**On the share of Zn replaced by Ga required for a given lattice parameter c in MgZn2O3 (Cm)**

This page records a search for the share of Zn replaced by Ga that brings the lattice parameter c of MgZn2O3 (Cm) to 7.831 Å (tolerance 0.004 Å), using MACE-MPA-0 as implemented in MACE. Only the following settings can be computed: 0, 8.33, 12.5 and 25 %.

The search begins at 12.5 %, where the result is 7.780 Å. The result lies too low, and one run alone does not indicate the direction of change. A second calculation at 0 % yields 7.751 Å.

Since the last change was in the wrong direction, 25 % is tried instead and yields 7.833 Å. The result is within the tolerance, so no further runs are needed. The search required three runs in total.